The task is to find the biaxial strain in the (10-10) plane at which Ti3V2Si3 (P6_3/mcm) has a volume per atom of 14.0 Å³, within 0.1 Å³. I use r2SCAN calculations in VASP 6.6.1 for it. The available runs cover -1.5, 0, +1.5 and +3 %, with nothing in between.

My first run is at +1.5 %. It gives 14.5 Å³. So far the value comes out too high. I choose 0 % next because stretching a crystal usually gives it more volume, and it gives 14.3 Å³.

Drawing a straight line through the last two results, I expect the target near -2.3 %. I run the nearest available setting, -1.5 %, and get 14.0 Å³. That is within the tolerance, and the search stops here.